**Finding the share of O replaced by Se at which YTaO4 (P2/c) reaches a set maximum gap near the Fermi level**

The aim is the share of O replaced by Se at which the maximum gap near the Fermi level of YTaO4 (P2/c) comes to 4.513 eV, within 0.060 eV. The runs use HSE06 in the unnamed plane-wave code. Calculations are available only at 0, 3.12, 6.25 and 12.5 %.

Starting at 12.5 %, the value is 4.206 eV.

Starting from an end of the range gave a value that was too low. All remaining settings lie on one side, and 3.12 % is next. The result is 4.637 eV.

The linear estimate from the last two runs is about 5.8 %. The closest setting available is 6.25 %, which gives 4.492 eV.

That result meets the target of 4.513 eV within the tolerance. The search stops after three runs.